A target density among crystals that contain nickel

Calculations with SevenNet-0 in SevenNet 0.13.0 are used to find which of 13 crystals that contain nickel reaches a density of 8.8 g/cm³, within 0.2 g/cm³. We go through the candidates one by one. Each candidate comes with a known mean atomic mass, as listed here.

<table>
<tr><th>candidate</th><th>mean atomic mass (u)</th></tr>
<tr><td>Ni3Cu (Cu3Au type)</td><td>59.91</td></tr>
<tr><td>V2MnGa2Ni3 (Pn-3m)</td><td>59.04</td></tr>
<tr><td>Co3Ni5Mo4Sn4 (P-43m)</td><td>83.06</td></tr>
<tr><td>Ni2Pt2RhRu (C2)</td><td>118.59</td></tr>
<tr><td>Fe2Co3Ni6Pt (Pm)</td><td>69.64</td></tr>
<tr><td>Ni2CuSn (Ama2)</td><td>74.91</td></tr>
<tr><td>Fe3NiB4 (Pmn2_1)</td><td>33.68</td></tr>
<tr><td>Al4NiRhIr2 (P4mm)</td><td>81.75</td></tr>
<tr><td>FeNi3 (R-3m)</td><td>57.98</td></tr>
<tr><td>NiCu2S3 (P-6m2)</td><td>46.99</td></tr>
<tr><td>NiCu3 (Cu3Au type)</td><td>62.33</td></tr>
<tr><td>Hf4Ni4Si3Pb (P-43m)</td><td>103.35</td></tr>
<tr><td>TiNi2Pt (Heusler)</td><td>90.08</td></tr>
</table>

We can make use of earlier results for crystals that contain nickel. In those, the mean atomic mass and the density mostly rise together, so a higher mean atomic mass points to a higher density.

First in line is Co3Ni5Mo4Sn4. The calculated density is 9.5 g/cm³.

The value is above the target. We therefore choose Ni2CuSn, which has a lower mean atomic mass of 74.91 u, and obtain 9.4 g/cm³.

Too high. To bring the value down, we move to a lower mean atomic mass. The next candidate is Fe2Co3Ni6Pt with 69.64 u, and it gives 10.2 g/cm³.

This is a setback. Fe2Co3Ni6Pt lands further from the target, contrary to the rule of thumb, which shows that the mean atomic mass is not the only factor. We keep searching. We are above the target, so the next crystal should have a lower mean atomic mass. FeNi3 fits, with 57.98 u, and gives 8.8 g/cm³.

This is within the tolerance of the target, so this crystal is the one we were looking for.